## Which of the crystals of space group Pm comes closest to a target band gap

Here the task is to pick, out of 11 crystals of space group Pm, one whose band gap is 2.11 eV, within 0.08 eV. Each candidate is run separately with LDA in GPAW. The crystal structures had been relaxed with r2SCAN before these calculations. For all candidates, the mean atomic mass is known beforehand:

```
candidate    mean atomic mass (u)
ZnGa2SnN4                      47
NaAgH2S2                       33
Co3PtGe4                       83
ZrHfTiNbSi4                    65
NiPdPt2Si4                     83
NiCu4AgBi2                    105
Al3Ga2InN6                     35
TaNbCN                         75
Cs4ZnHgCl8                     77
Hf2TiSiO8                      47
YAl2GaN4                       34
```

Going by earlier results for crystals of space group Pm, those with a higher mean atomic mass mostly have a smaller band gap. This guides which one to try.

The first candidate is ZrHfTiNbSi4, and its band gap comes out as 0.00 eV. To bring the value up, YAl2GaN4 is next, as its mean atomic mass is lower (34 u). The result is 2.11 eV. This crystal matches 2.11 eV within tolerance, which ends the search.